### Search over biaxial strain in the (010) plane for a given volume per atom in LiTl2Bi3Se6 (C2/m)

For LiTl2Bi3Se6 (C2/m), the biaxial strain in the (010) plane that gives a volume per atom of 28.35 Å³, within 0.06 Å³, is sought here with PET-OMat-S in UPET. Calculations can be carried out only at the following settings: -1.5, -0.75, 0, +0.75 and +1.5 %.

At 0 %, the first run gives 28.87 Å³. Physically, stretching a crystal usually gives it more volume. The value so far being too high, the next run uses -0.75 % and produces 28.60 Å³. The last two runs, joined by a straight line, put the target near -1.44 %. -1.5 % is the closest available setting and gives 28.32 Å³. This meets the target of 28.35 Å³ within the tolerance, and no further runs are needed after three runs.

The table below gives every run from this study in the order it was carried out.

```
strain (%)  volume per atom (Å³)
0                          28.87
-0.75                      28.60
-1.5                       28.32
```